Which of 12 crystals that contain tin has a volume per atom of 17.278 Å³, within 0.600 Å³? We calculate the volume per atom one candidate at a time with r2SCAN in the unnamed plane-wave code. The table below lists the mean atomic mass of each candidate, which is already known.

```
candidate,structure,mean atomic mass (u)
Ge2SnO6,C2,40
Cu3Au3Sn2,P-6m2,127
SnC7,P3m1,25
Si2SnN4,Pm,33
SnPb,I-4m2,163
Cu2Sn3,P6_3/mmc,97
SiSn2C5,R3m,41
In2Ni2SnSb,P-4m2,98
Hg4GeSnSe8,C2,116
Si8SnC3,Cm,32
AuSnSb,Pmn2_1,146
SnP3,R-3m,53
```

For crystals that contain tin, earlier results mostly pair a higher mean atomic mass with a larger volume per atom. Candidates are picked with this in mind.

The first candidate is SnPb, with a volume per atom of 30.036 Å³. Above target, so we choose a lower mean atomic mass. SnP3 (53 u) gives 21.259 Å³. With the result too high, we turn to Si8SnC3, which has a lower mean atomic mass (32 u). Result: 16.911 Å³. With this result, the crystal that was looked for is found after three runs.